**AlGa2N3 (P3m1): setting the volume per atom by biaxial strain in the (0001) plane**

The question is which biaxial strain in the (0001) plane brings the volume per atom of AlGa2N3 (P3m1) to 11.367 Å³, within 0.020 Å³. Calculations with SevenNet-l3i5+D3(BJ) in SevenNet answer it. The available settings are -1.5, -0.75, 0, +0.75 and +1.5 %. No others can be run.

The search starts at 0 %. The result is 11.123 Å³. So far the result is too low. Since stretching a crystal usually gives it more volume, the next setting is +1.5 %. It gave 11.367 Å³. This is close enough to 11.367 Å³. The search is complete.